The elastic constant C11 of 10 crystals that contain lithium is calculated one candidate at a time, with r2SCAN in the unnamed plane-wave code, until one reaches 57.42 GPa within 2.00 GPa.

Earlier calculations give the mean nearest-neighbour distance for each candidate, as follows.

\begin{tabular}{lrr}
\hline
candidate & structure & mean nearest-neighbour distance (Å) \\
\hline
LiCd3 & Cu3Au type & 3.0467 \\
LiPd2Pb & Heusler & 2.7858 \\
LiIn3 & Cu3Au type & 3.1899 \\
Li2CdPt & F-43m & 2.7377 \\
Na4LiBr5 & I4/mmm & 2.8719 \\
Li2CdSiS4 & I-4 & 2.2646 \\
Sr2LiRuO6 & I4/m & 2.0372 \\
LiAu & CsCl type & 2.6817 \\
Li2GaPt & F-43m & 2.6046 \\
LiInAg6O4 & R-3m & 2.0249 \\
\hline
\end{tabular}

Within crystals that contain lithium, earlier results show mean nearest-neighbour distance and elastic constant C11 mostly moving in opposite directions, a larger mean nearest-neighbour distance with a lower elastic constant C11. This guides the search.

The search starts with LiInAg6O4, which gives 79.30 GPa. This is too high, so the next candidate has a larger mean nearest-neighbour distance: Li2CdSiS4, with 2.2646 Å. It gives 60.91 GPa. Too high. Next is a crystal with a larger mean nearest-neighbour distance: Li2GaPt, at 2.6046 Å. It gives 111.50 GPa. The result for Li2GaPt moved away from the target, against the rule of thumb, so mean nearest-neighbour distance is not all that counts. Since the value is above the target, the search moves to a larger mean nearest-neighbour distance. LiCd3, at 3.0467 Å, yields 56.81 GPa. This is within the tolerance, and the search stops at this crystal after four runs.